**Determination of the strain along [0001] under uniaxial stress that yields a target minimum optical phonon frequency in NbN (WC type)**

At which strain along [0001] under uniaxial stress does the minimum optical phonon frequency of NbN (WC type) come to 533.04 cm⁻¹, within 0.90 cm⁻¹? This is determined from MACE-MPA-0 calculations carried out in MACE. Within the present scheme, calculations are possible exclusively at -1, -0.5, 0, +0.5 and +1 %.

The first run, at +1 %, gives 515.82 cm⁻¹. The search began at an extreme of the available settings. The value obtained there was too low, which leaves only settings on one side. Of these, +0.5 % is taken next and gives 520.50 cm⁻¹. A linear estimate from the last two runs gives about -0.84 %. Since -1 % is the nearest available setting, it is used next, yielding 533.16 cm⁻¹. Since this is within the tolerance, the search terminates here, having required three runs.